The target is a bulk modulus of 79 GPa, within 3 GPa, among 12 crystals that contain arsenic. Each candidate is calculated in turn with PET-MAD-S 1.6, using UPET.

Below, the mean nearest-neighbour distance of each candidate is given as found in earlier calculations.

\begin{tabular}{lr}
\hline
candidate & mean nearest-neighbour distance (Å) \\
\hline
Nb4As3P (C2) & 2.5836 \\
AlGa2AsN2 (C222\_1) & 2.0383 \\
In2AsP (P-4m2) & 2.5921 \\
Al6GaAs7 (R3m) & 2.4579 \\
InBAsN (R3m) & 1.8332 \\
Ga5SbAs3P (Cm) & 2.4402 \\
Al3In3Sb2AsP3 (P1) & 2.5003 \\
In4B4As3P5 (Pmm2) & 2.2045 \\
Ga6SbAs5 (P31m) & 2.4719 \\
ZnCdSn2As4 (I-4) & 2.5330 \\
Ga2InSb2As (Imm2) & 2.6095 \\
Al3Ga3AsP5 (P3m1) & 2.3771 \\
\hline
\end{tabular}

For crystals that contain arsenic, earlier results show that the bulk modulus is mostly lower where the mean nearest-neighbour distance is larger. This rule guides which candidate comes next.

The search opens with Ga2InSb2As, whose bulk modulus comes out as 50 GPa. Since the result falls short of the target, Ga5SbAs3P follows, its mean nearest-neighbour distance being smaller at 2.4402 Å. The result is 62 GPa. The last two points, taken on a straight line, suggest a mean nearest-neighbour distance of about 2.2004 Å. The best remaining match is In4B4As3P5, with 2.2045 Å, and its result is 93 GPa. On a straight line through the previous two results, the target falls at a mean nearest-neighbour distance of about 2.3109 Å. Next is Al3Ga3AsP5 (2.3771 Å), giving 78 GPa. The search ends here, since this crystal meets the target of 79 GPa.